**Searching crystals that contain magnesium for a target formation energy**

This section looks for a crystal among 12 crystals that contain magnesium whose formation energy is -1.57 eV/atom, within 0.07 eV/atom. Candidates are calculated one after another with PBEsol in VASP. The table below lists the volume per atom of each candidate, taken from earlier calculations.

| candidate | structure | volume per atom (Å³) |
|---|---|---|
| Mg2Cd4Te5Se | Cm | 32.83 |
| Na4MgCdCl8 | P2/m | 22.53 |
| Mg4Sc | I4/m | 22.63 |
| Mg2ZnCdO4 | P-4m2 | 12.85 |
| Mg3Sn2O5 | I4/mmm | 13.85 |
| MgTiO3 | C2/m | 10.41 |
| MgAg2GeTeS3 | Cc | 23.42 |
| Mg3ZnCd4Te5Se3 | Pm | 30.53 |
| MgCd3Cu2O6 | P3m1 | 13.45 |
| Mg6TeSeS4 | P3 | 24.64 |
| Mg5SeS4 | Imm2 | 23.21 |
| MgSn2As2 | R-3m | 23.63 |

The choice of candidates follows a pattern seen in earlier results for crystals that contain magnesium: a larger volume per atom mostly comes with a higher formation energy.

1. The search begins with MgCd3Cu2O6, which gives -1.10 eV/atom.
2. Since the value is above the target, a candidate with a smaller volume per atom is chosen: MgTiO3, at 10.41 Å³. Its result is -3.02 eV/atom.
3. The last two results, joined by a straight line, point to a volume per atom near 12.71 Å³. Next is Mg2ZnCdO4, whose volume per atom of 12.85 Å³ is the closest remaining. The result is -1.96 eV/atom.

After three runs, the search ends without a match. Judging from the computed results and the search rule, the volume per atom of the wanted crystal is expected to lie between 12.85 Å³ and 13.45 Å³. No remaining candidate has a volume per atom in that interval. The closest result was that of Mg2ZnCdO4, with -1.96 eV/atom.